The strain normal to the plane of Pd (hcp) as a function of biaxial strain in the (10-10) plane

My aim in this section is to find the biaxial strain in the (10-10) plane at which Pd (hcp) attains a strain normal to the plane of -2.14 %, to within 0.20 %. The calculations were done with EAM, using LAMMPS. The available data are limited to the settings -2, -1, +1 and +2 %.

At -2 %, the starting point, the result is 2.49 %.

It is known that a crystal that is stretched in a plane usually gets thinner across it. With the current value too high, this points me towards -1 %, where the result is 1.17 %.

Since the last change brought the value closer but not close enough, I went further, to +1 %, where the result is -1.07 %.

Drawing a straight line through the two most recent points, I expect the target at about +2.0 %. The nearest setting I can use is +2 %, giving -2.06 %.

With this result inside the tolerance, no further runs are needed. The search took four runs.